## Finding the biaxial strain in the (0001) plane that gives Ge3N4 (P6_3/m) a chosen density

The question is at which biaxial strain in the (0001) plane the density of Ge3N4 (P6_3/m) reaches 4.858 g/cm³, within 0.010 g/cm³. Calculations with PBE in CP2K 2026.2 answer it. Each run must use one of the settings -1.2, 0, +1.2 and +2.4 %.

At 0 % the result is 5.052 g/cm³. The value so far is too high. It is known that stretching a crystal usually lowers its density. The next setting is chosen on the side this points to. That setting is +1.2 %. It gives 4.955 g/cm³.

By a linear estimate, the target lies near +2.4 %. The next run uses +2.4 %, which is nearest. It gives 4.858 g/cm³. The tolerance is met. The search is complete after three runs.